# Data on Al2CuAg2Ir (P-4m2): pressure and the resulting mean nearest-neighbour distance

Runs with PBEsol in VASP are used to find the pressure at which Al2CuAg2Ir (P-4m2) has a mean nearest-neighbour distance of 2.465 Å, to within 0.004 Å. Calculations are available only at the following settings: 0, 4, 8, 12 and 16 GPa.

The first setting tried is 0 GPa, and the value there is 2.487 Å.

It is known that pressure usually brings the atoms closer together. With the current value too high, the next run therefore uses 4 GPa and returns 2.464 Å.

This meets the target: at 4 GPa the value is 2.464 Å.

By interpolation, the value would be exactly 2.465 Å at about 3.83 GPa.